### Search over the biaxial strain in the (001) plane for a target Fermi velocity of TiSi (Cmmm)

To locate the biaxial strain in the (001) plane giving a Fermi velocity of 4.2 ×10⁵ m/s (within 0.1 ×10⁵ m/s) for TiSi (Cmmm), a series of r2SCAN calculations was run in the unnamed code. The grid of settings comprised 0, +1.5, +3 and +4.5 % only.

A first calculation was made at 0 % and gave 4.8 ×10⁵ m/s. Since the result from the extreme setting used first was too high, all remaining candidates lay on one side of it. The run with +1.5 % followed and yielded 4.7 ×10⁵ m/s. The target had not yet been reached, although the last step went the right way, so the next run was made at +3 %, with the result 4.4 ×10⁵ m/s. A linear estimate from the last two runs placed the target near +4.0 %, so the next run was made at +4.5 %, the closest available setting. It gave 4.2 ×10⁵ m/s. The value was within the tolerance, and the search was complete after four runs.

The table below lists the complete set of runs, ordered as they were carried out.

| strain (%) | mean Fermi velocity (×10⁵ m/s) |
|---|---|
| 0 | 4.8 |
| 1.5 | 4.7 |
| 3 | 4.4 |
| 4.5 | 4.2 |